**Effect of pressure on the change in volume per atom of ZrRu (CsCl type), with a target value in view**

I search for the pressure that brings the change in volume per atom of ZrRu (CsCl type) to -2.959 % ± 0.100 %, calculating with PBE in VASP. Available settings: 2, 4, 6 and 8 GPa. Calculations at other settings are not possible.

My first run is at 2 GPa. It gives -1.054 %. My first run used the setting at one end of the range, and its result came out too high. That leaves only settings on one side, so I ran 4 GPa next, which gives -2.061 %. Drawing a straight line through the last two results puts the target near 5.8 GPa. At 6 GPa, the nearest setting, I obtain -3.018 %. The value is close enough to -2.959 %, so I end the search after three runs.